## The share of In replaced by Ga at which AlIn3O6 (R3) reaches a given band gap

At what share of In replaced by Ga does the band gap of AlIn3O6 (R3) come to 2.4 eV, within 0.1 eV? This is answered by calculations with PBE, carried out in Quantum ESPRESSO 7.5. Calculations exist at 0, 33.3, 66.7 and 100 %. Settings in between were not run.

A first run is made at 100 %. It gives 3.0 eV. The search started at one end of the available settings. That first value is too high, so the remaining candidates all lie on one side, and 33.3 % comes next. Its result is 2.0 eV. A linear estimate from the last two runs gives about 60 %. The next run is therefore at 66.7 %, the nearest available setting, and the result is 2.4 eV. This is within the tolerance, and the search ends after three runs.

The following table gives each of these runs in turn, in the same order as they were carried out.

<table>
<tr><th>share replaced (%)</th><th>band gap (eV)</th></tr>
<tr><td>100</td><td>3.0</td></tr>
<tr><td>33.3</td><td>2.0</td></tr>
<tr><td>66.7</td><td>2.4</td></tr>
</table>